**Screening crystals that contain zirconium by density**

Among 8 crystals that contain zirconium, we look for a density of 5.06 g/cm³ within 0.10 g/cm³, computing each candidate with PBE in VASP 6.6.1.

We start from the mean atomic mass, which is known for all candidates:

| candidate | structure | mean atomic mass (u) |
|---|---|---|
| ZrB3 | Cu3Au type | 31 |
| Li3ZrN2 | P6/mmm | 23 |
| ZrH6 | P4/mmm | 14 |
| Zr2VSe3 | I4/mmm | 78 |
| ZrF3 | Cmmm | 37 |
| Mg6ZrN | P3m1 | 31 |
| Mg3ZrN2 | P-4m2 | 32 |
| Zr2WGe2 | P6/mmm | 102 |

The choice follows a trend seen in earlier results for crystals that contain zirconium. Those with a higher mean atomic mass mostly also have a higher density. We start with ZrF3. The calculation gives 6.04 g/cm³. This is too high, so we take a crystal with a lower mean atomic mass next: Li3ZrN2, whose mean atomic mass is 23 u. It gives 4.08 g/cm³. This is too low, so we take a crystal with a higher mean atomic mass next: ZrB3, whose mean atomic mass is 31 u. It gives 5.09 g/cm³. The value meets the target of 5.06 g/cm³ within the tolerance, so this crystal is the one we want.